A chosen Young's modulus sought among crystals that contain mercury

It was to be found which of 11 crystals that contain mercury reaches a Young's modulus of 51 GPa, within 1 GPa. For this, the candidates were calculated one at a time with Stillinger-Weber, using LAMMPS. Earlier calculations have already provided the volume per atom of every candidate. These values are listed here:

| candidate | structure | volume per atom (Å³) |
|---|---|---|
| Zn3Hg3TeSe5 | P31m | 26.28 |
| ZnHg3Te4 | P-43m | 32.31 |
| Hg4TeSe3 | P3m1 | 29.46 |
| ZnHg7Te5Se3 | R3m | 30.85 |
| Hg4TeSeS2 | Amm2 | 27.81 |
| Hg4Te2SeS | P1 | 29.92 |
| Cd3HgTe2S2 | Cm | 29.12 |
| Hg4Se3S | P3m1 | 27.34 |
| ZnHg6S7 | I-4m2 | 24.28 |
| Cd4HgS5 | Cm | 24.89 |
| CdHg4Se5 | Imm2 | 28.06 |

The candidates were chosen with the help of earlier results for crystals that contain mercury, in which a larger volume per atom mostly goes together with a lower Young's modulus.

For ZnHg7Te5Se3, the first candidate, the Young's modulus came out as 44 GPa. To bring the result up, Hg4TeSe3 was taken next, as its volume per atom of 29.46 Å³ is smaller. It gave 45 GPa. Too low, so the search moved to a smaller volume per atom, choosing Hg4TeSeS2 at 27.81 Å³. It gave 51 GPa. This lies within the tolerance, and the search was stopped after three runs, with this crystal as the result.